## What share of P replaced by As brings ZnSiP2 (I-42d) to the wanted lattice parameter a

We look for the share of P replaced by As that brings the lattice parameter a of ZnSiP2 (I-42d) to 5.6017 Å, allowing a deviation of 0.0100 Å. Each run uses r2SCAN in the unnamed plane-wave code. Runs are possible at 0, 25, 50, 75 and 100 % and at no other setting.

At 0 %, the first calculation gives 5.3773 Å. Next comes 25 %, which gives 5.4332 Å. It is chosen because the first run, made at the extreme setting, gave a value that was too low, so only settings on the opposite side are left to try. We are moving the right way but have not arrived yet, so we continue to 50 %. The result is 5.4872 Å.

The result improved without reaching the target. Continuing in the same direction to 75 % yields 5.5473 Å. From a straight line through the two latest points, the target should be near 98 %. At 100 %, the nearest possible setting, we get 5.6057 Å. The search is therefore complete after five runs, with the result within the tolerance.